Selecting from crystals that contain aluminium by maximum zone-centre phonon frequency without LO shift

Here the question is which of 11 crystals that contain aluminium reaches a maximum zone-centre phonon frequency without LO shift of 358 cm⁻¹, within 20 cm⁻¹. The candidates are calculated with PBEsol in VASP, one at a time. Each candidate's volume per atom has been calculated before, and the values are summarised below.

| candidate | volume per atom (Å³) |
|---|---|
| Al3In2As5 (Imm2) | 24.9 |
| Al3Sn (P6_3/mmc) | 19.0 |
| TiAlCoIr (P4mm) | 13.1 |
| Al2Se2S (Imm2) | 23.7 |
| Ca2TaAlO6 (P4/mmm) | 11.5 |
| AlGaTlP3 (P3m1) | 22.4 |
| AlPt (P4/mmm) | 14.3 |
| YAl2InO6 (R32) | 10.0 |
| Sc2AlGa3N6 (P2/m) | 9.9 |
| SrLiAlF6 (P312) | 12.7 |
| InAlSb2 (Pmn2_1) | 31.8 |

For crystals that contain aluminium, a larger volume per atom has mostly gone together with a lower maximum zone-centre phonon frequency without LO shift in earlier results. We use this to decide which candidate to try.

For the first candidate, Sc2AlGa3N6, the maximum zone-centre phonon frequency without LO shift is 708 cm⁻¹.

Too high. AlGaTlP3, with a larger volume per atom of 22.4 Å³, comes next. It yields 431 cm⁻¹.

Joining the last two results with a straight line points to a volume per atom near 25.7 Å³. The closest remaining candidate is Al3In2As5, at 24.9 Å³, which yields 350 cm⁻¹.

This crystal therefore meets the target, and the search stops after three runs.